With SCAN in VASP 6.6.1, the mean nearest-neighbour distance of 8 crystals of space group Fm-3m that contain potassium is calculated in turn to find one within 0.100 Å of 5.248 Å.

For all candidates the mean atomic mass is known beforehand:

| candidate | mean atomic mass (u) |
|---|---|
| CsK3 | 62.6 |
| K3Bi | 81.6 |
| K3ScCl6 | 37.5 |
| K3Sb | 59.8 |
| Cs3K | 109.5 |
| KYSn2O6 | 46.1 |
| KLaTa2O6 | 63.6 |
| KB3H3 | 10.7 |

Among crystals of space group Fm-3m that contain potassium, a higher mean atomic mass mostly goes with a larger mean nearest-neighbour distance, according to earlier results. The search uses this.

First comes KB3H3, which gives 1.471 Å.

Too low. Moving to a higher mean atomic mass, the next candidate is Cs3K (109.5 u), which yields 5.179 Å.

The search therefore ends here with the crystal sought.